**Which of the crystals of space group Fm-3m meets a target density**

Target: a density of 3.4 g/cm³, within 0.3 g/cm³. Candidates: 8 crystals of space group Fm-3m. Method: r2SCAN in GPAW 26.7.0, one calculation per candidate.

Here is the mean atomic mass of every candidate, which is known beforehand.

| candidate | mean atomic mass (u) |
|---|---|
| Na3Au | 66 |
| Ca2TaBiO6 | 57 |
| CaSiF6 | 23 |
| TaNbCo6 | 78 |
| WPb3O6 | 90 |
| Mg2CdH6 | 19 |
| Ba2MgWO6 | 58 |
| Ca3In | 59 |

Earlier results for crystals of space group Fm-3m show that those with a higher mean atomic mass mostly have a higher density, which helps guide the choice.

We start with TaNbCo6. Its density comes out at 11.1 g/cm³. The result is above the target. Moving to a lower mean atomic mass, we try Mg2CdH6 (19 u), which gives 3.3 g/cm³. That is a match, which ends the search after two runs.